The question was at which biaxial strain in the (001) plane the mean nearest-neighbour distance of PdSi (Pnma) would come to 2.4651 Å, with a tolerance of 0.0006 Å. Calculations with PBE in VASP were used to answer it. Runs could be carried out only at -0.75, 0, +0.75 and +1.5 %.

A first run was made at 0 %. It gave 2.4572 Å. Because stretching a crystal usually moves its atoms apart, a value that was too low pointed towards +1.5 %. The run at +1.5 % gave 2.4655 Å. That result was close enough to 2.4651 Å, so the search stopped after two runs.